**Selecting from films that contain hafnium by work function**

The question is which of 13 films that contain hafnium has a work function of 4.58 eV, within 0.04 eV. The work function is calculated for one candidate at a time with PBEsol in GPAW. Values of the mean nearest-neighbour distance from earlier calculations are available for all candidates and are collected below.

```
candidate      crystal structure                    film  mean nearest-neighbour distance (Å)
ZrHf2WC4(010)               C2/m                   4.8 Å                               2.1498
HfTa2Ge6(001)               C222                  13.7 Å                               2.6646
HfTiCrN3(010)               Imm2                   4.3 Å                               2.0831
HfCo(110)              CsCl type                  11.0 Å                               2.6128
HfOs(110)              CsCl type                  11.4 Å                               2.7386
HfGe2(010)                  Cmcm                   7.4 Å                               2.7083
HfSi(100)                   Pnma                  10.3 Å                               2.5431
HfSi2(100)                  Fddd                   6.3 Å                               2.5558
HfTiSi2(100)              Pmn2_1                   5.5 Å                               2.4809
Hf4ZnAu(110)                   –  9 Å, Zn at the surface                               2.8754
ZrHfNi2(001)                   –  8 Å, Zr at the surface                               2.5492
Hf2S(10-10)             P6_3/mmc                   5.8 Å                               2.5161
Hf2TaC3(100)                C2/m                  20.4 Å                               2.2246
```

Earlier results show a trend for films that contain hafnium: those with a larger mean nearest-neighbour distance mostly have a larger work function. Candidates are chosen with this in mind.

The first calculation concerns HfTiCrN3(010). Its work function comes out at 3.27 eV. This is below the target, so a crystal with a larger mean nearest-neighbour distance is taken next. The choice is HfOs(110), whose mean nearest-neighbour distance is 2.7386 Å, and it gives 4.61 eV. With this result inside the tolerance, the search identifies this crystal as the one sought.